This search looks for the share of Si replaced by C at which the volume per atom of Si3Ge5 (P-43m) hits 14.388 Å³ to within 0.400 Å³, using PBEsol as implemented in VASP. Only 0, 33.3, 66.7 and 100 % are available as settings for a run.

The first run, at 0 %, gives 21.620 Å³.

The first run sat at one end of the available range and came out too high, so only settings on one side remain. The next run uses 66.7 % and gives 16.535 Å³.

The linear estimate from the two latest results is about 95 %. At 100 %, the nearest available setting, the result is 14.297 Å³.

The run at 100 % gives 14.297 Å³, within tolerance. We needed three runs to get there.